The question here concerns WN (WC type): for what biaxial strain in the (0001) plane is its density equal to 15.467 g/cm³, within 0.030 g/cm³? I address it with PBE, as implemented in Quantum ESPRESSO. Calculations are available only at the following settings: 0, +1, +2 and +3 %.

The run at 0 %, with which I began, gives 15.868 g/cm³. The search has so far produced a value that is too high. As stretching a crystal usually lowers its density, the setting to try next is +2 %. Its result is 15.484 g/cm³. The result falls within the tolerance, and two runs were enough to reach it.